## Adjustment of share of Ta replaced by Nb to reach a set Young's modulus for Ta3Al2W3 (R32)

For Ta3Al2W3 (R32), the share of Ta replaced by Nb giving a Young's modulus of 230.0 GPa, to within 0.8 GPa, was sought through a series of calculations with PET-OMAD-S in UPET. Only the settings 0, 33.3, 66.7 and 100 % were open to calculation.

The first run, at 33.3 %, gave 236.1 GPa. Because the value was too high and the direction of change was not yet known, 66.7 % was tried next, with a result of 230.5 GPa. The result lay within the tolerance around the target of 230.0 GPa, so no further run was made.